# Worked example: finding the share of Sn replaced by C at which SiSn (P-6m2) reaches a chosen lattice parameter c

Here is a search problem. For SiSn (P-6m2), at which share of Sn replaced by C does the lattice parameter c come to 5.49 Å within 0.06 Å? The runs use PBEsol in VASP 6.6.1. For this exercise, a calculation can be done at 0, 33.3, 66.7, 83.3 and 100 %, but not in between or beyond these values.

Run one is at 100 % and yields 5.36 Å. We began at one end of the range and got a value below the target. The search can only continue in one direction now. Trying 66.7 % gives 5.69 Å. Using a linear estimate through the last two points gives about 87 %. The nearest setting is 83.3 %, and there the value is 5.51 Å. That is close enough to the target of 5.49 Å, and we can stop.